### Selecting one of the crystals of space group Immm by its Debye temperature

The task: find, among 10 crystals of space group Immm, one with a Debye temperature of 593.92 K, to within 20.00 K. Each candidate is calculated separately with PBEsol in the unnamed code.

Here is the mean nearest-neighbour distance for each candidate, taken from earlier calculations.

| candidate | mean nearest-neighbour distance (Å) |
|---|---|
| Sc2GaN3 | 2.1671 |
| IrW3O8 | 1.9712 |
| Sc2AlN3 | 2.1248 |
| Nb2CuSi2 | 2.4442 |
| Sc2InN3 | 2.2215 |
| Nb2NiSi2 | 2.4076 |
| WSi3O8 | 1.8028 |
| InAs | 2.8240 |
| Mg4ZnO5 | 2.1042 |
| Al2Se3 | 2.5089 |

We use a trend from earlier results. In crystals of space group Immm, the Debye temperature is mostly lower when the mean nearest-neighbour distance is larger. We start with Nb2CuSi2. The result is 537.03 K. The result is below the target. Next: a crystal with a smaller mean nearest-neighbour distance, namely Nb2NiSi2 (2.4076 Å). Result: 593.86 K. That matches the target. The search stops here.